### The pressure that gives LaAgSeO (I4_1md) a chosen mean nearest-neighbour distance

This entry records a search for the pressure at which LaAgSeO (I4_1md) attains a mean nearest-neighbour distance of 2.3726 Å to within 0.0008 Å, using PBEsol in CP2K 2026.2. For this question the available runs cover 0, 2, 4 and 6 GPa only.

At 0 GPa, the starting point, the calculation yields 2.3749 Å. So far the result is too high. It is known that pressure usually brings the atoms closer together, so 4 GPa is the natural next step, and it gives 2.3689 Å.

A straight line through the last two runs reaches the target at about 1.5 GPa. The nearest available setting is 2 GPa, which gives 2.3723 Å. The value is close enough to the target of 2.3726 Å, which ends the search after three runs.